At which biaxial strain in the (010) plane does the mean nearest-neighbour distance of CdSeO3 (Pnma) come to 1.849 Å? The tolerance is 0.001 Å. To answer this, I ran PBEsol calculations in GPAW 26.7.0. We were limited to runs at 0, +0.8, +1.6 and +2.4 %.

The search begins at +1.6 %. Here the result is 1.845 Å. So far the result is too low. Since stretching a crystal usually moves its atoms apart, the next setting should be +2.4 %. The run with +2.4 % gives 1.848 Å. The result of 1.848 Å is within the tolerance. So the target is reached at +2.4 %. The search needed two runs.